The search covers 11 films with (111) faces. The goal is a surface energy of 1.41 J/m², within 0.09 J/m². One by one, candidates get a CHGNet 0.3.0 calculation in the chgnet package. Past calculations have worked out the mean nearest-neighbour distance for each of these crystals. The table below collects them.

| candidate | crystal structure | film | mean nearest-neighbour distance (Å) |
|---|---|---|---|
| Sn(111) | fcc | 8.2 Å | 3.2990 |
| MgAg3(111) | Cu3Au type | 9.6 Å | 2.8975 |
| VPt3(111) | Cu3Au type | 4.5 Å | 2.5667 |
| Co(111) | fcc | 4.0 Å | 2.3972 |
| Ni3Sn(111) | Cu3Au type | 4.2 Å | 2.4732 |
| Mo(111) | bcc | 7.3 Å | 2.5863 |
| K2S(111) | antifluorite | 17.2 Å | 3.2375 |
| W(111) | bcc | 10.1 Å | 2.6513 |
| Fe3Ni(111) | Cu3Au type | 6.2 Å | 2.5210 |
| Ni(111) | fcc | 10.0 Å | 2.4644 |
| Au(111) | fcc | 12.0 Å | 2.8938 |

The choice follows a trend seen in earlier results for films with (111) faces. In these crystals, the surface energy mostly falls as the mean nearest-neighbour distance rises. A larger mean nearest-neighbour distance usually means a lower surface energy.

We start with MgAg3(111). The result is 0.37 J/m².

That falls short. Next is VPt3(111), whose mean nearest-neighbour distance is smaller at 2.5667 Å. The calculation yields 0.88 J/m².

Too low. Co(111) has a smaller mean nearest-neighbour distance, namely 2.3972 Å, so it comes next. It gives 1.37 J/m².

So the search has found its crystal. It took three runs.